Which of 15 crystals that contain indium has a maximum zone-centre phonon frequency without LO shift of 200.54 cm⁻¹, within 30.00 cm⁻¹? We calculate the maximum zone-centre phonon frequency without LO shift for one candidate at a time, with MACE-MPA-0 in MACE 0.3.16.

Each candidate comes with a known mean atomic mass, listed below.

| candidate | structure | mean atomic mass (u) |
|---|---|---|
| Ga2In5As7 | R3m | 88.43 |
| InAg3 | Cu3Au type | 109.61 |
| ScInO3 | R3 | 41.55 |
| InBN2 | R3m | 38.41 |
| Ga3In2P5 | R3m | 59.37 |
| GaIn2Sb3 | P-3m1 | 110.77 |
| GaInTe2 | I4/mcm | 109.94 |
| Al3GaInN5 | R3m | 33.55 |
| In6GeS | P-6m2 | 99.20 |
| GaIn4AsP4 | Imm2 | 72.78 |
| In3BiO6 | R3 | 64.94 |
| YAl2InN4 | P3m1 | 39.21 |
| LaScIn2O6 | P-6m2 | 50.95 |
| GaInSb2 | P3m1 | 107.02 |
| In2TeC | R3m | 92.31 |

Earlier data on crystals that contain indium show a trend. Those with a higher mean atomic mass mostly have a lower maximum zone-centre phonon frequency without LO shift. We let this trend guide the search. Candidate one is Ga2In5As7. The calculation gives 235.70 cm⁻¹. This is too high. So we pick a crystal with a higher mean atomic mass: In6GeS, with 99.20 u. It gives 247.94 cm⁻¹. In6GeS breaks the rule of thumb. Its result moves away from the target. The mean atomic mass alone does not decide. We continue. We need a lower value, so we move to a higher mean atomic mass. InAg3 has 109.61 u and gives 132.48 cm⁻¹. The last two results give a linear estimate: a mean atomic mass of about 103.47 u. We take GaInSb2, at 107.02 u, as the nearest remaining candidate. It gives 196.34 cm⁻¹. This is within the tolerance of the target, and the search stops after four runs.